The question here is the shear strain between [010] and [001] at which WP2 (C2/m) attains a mean nearest-neighbour distance of 2.3692 Å, within 0.0005 Å, and it is answered by calculations with PBEsol in VASP. Runs could be performed at 0, +2.25, +4.5 and +6.75 % and at no other settings.

The first run, at 0 %, gives 2.3789 Å.

With the first run placed at the extreme end of the range and its result too high, the search could only move in one direction. +4.5 % was therefore tried next, giving 2.3754 Å.

Going further in the same direction, a run at +6.75 % gives 2.3690 Å.

So +6.75 % is the answer, with a value of 2.3690 Å, found after three runs.

Interpolating between the runs places the exact value of 2.3692 Å at about +6.68 %.